The mean nearest-neighbour distance of crystals that contain niobium: locating a target value

The question to be answered is which of 10 crystals that contain niobium has a mean nearest-neighbour distance of 2.1473 Å, within 0.0040 Å. The mean nearest-neighbour distance is calculated for one candidate at a time with PBEsol in Quantum ESPRESSO.

The mean atomic mass of each candidate is already known and is listed below.

| candidate | mean atomic mass (u) |
|---|---|
| NbBiO4 (P-4m2) | 61.0 |
| HfNbO4 (R-3m) | 55.9 |
| Li2TaNb3In2N8 (C222) | 51.0 |
| NbCrO4 (I-4m2) | 34.8 |
| Ta2NbN3 (P-6m2) | 82.8 |
| NbWCN (Pmm2) | 75.7 |
| Ca2TiNbSe6 (P-3m1) | 69.5 |
| CsNbO3 (P4mm) | 54.8 |
| Ba3Nb2PbO9 (P6_3/mmc) | 63.3 |
| BaSrTiNbO6 (P4mm) | 46.2 |

Earlier results for crystals that contain niobium show that those with a higher mean atomic mass mostly have a larger mean nearest-neighbour distance. This is used to guide the choice of the next candidate.

A first calculation is made for CsNbO3, giving 2.1043 Å. This is too low, so a crystal with a higher mean atomic mass is taken next: NbBiO4, whose mean atomic mass is 61.0 u. It gives 2.1241 Å. The linear estimate from the last two results is a mean atomic mass of about 68.3 u. Since Ca2TiNbSe6, at 69.5 u, is the closest candidate remaining, it is calculated next, giving 2.6698 Å. Drawing a straight line through the two most recent results places the target near a mean atomic mass of 61.4 u. The candidate closest to this is Ba3Nb2PbO9 (63.3 u), which yields 2.1528 Å. On the basis of the results obtained and the rule used to guide the search, the required crystal is expected to have a mean atomic mass between 61.0 u and 63.3 u. None of the candidates not yet calculated falls within this interval. The closest value found is that of Ba3Nb2PbO9, 2.1528 Å, and the search is therefore ended after four runs.